Problem: find one of 14 crystals of space group P-6m2 with a maximum zone-centre phonon frequency without LO shift of 181.55 cm⁻¹, allowing 20.00 cm⁻¹. Calculations use PET-OMat-S in UPET 0.3.1, one candidate at a time. For all candidates, the mean atomic mass is available beforehand:

| candidate | mean atomic mass (u) |
|---|---|
| Mn2CdSb | 86.0 |
| NiPd2PtGe2 | 102.0 |
| NiRu3 | 90.5 |
| MgCuO2 | 30.0 |
| CoRhRu2 | 91.0 |
| Co3Pd | 70.8 |
| CrFeB4 | 25.2 |
| InCuAu | 125.1 |
| InCuPd | 94.9 |
| Pd2Ir2SiGe | 116.3 |
| Sc2TaNbN4 | 52.5 |
| VAg2PbO4 | 67.2 |
| VCo2Ir2Ge | 104.3 |
| GaAlN2 | 31.2 |

Earlier results for crystals of space group P-6m2 show that those with a higher mean atomic mass mostly have a lower maximum zone-centre phonon frequency without LO shift. This guides the choice of the next candidate.

For Sc2TaNbN4, the first candidate, the calculation gives 691.14 cm⁻¹.

This result is too high. A crystal with a higher mean atomic mass is tried next. That is InCuAu, with a mean atomic mass of 125.1 u. It gives 170.30 cm⁻¹.

The result meets the target of 181.55 cm⁻¹, so this is the crystal that was looked for.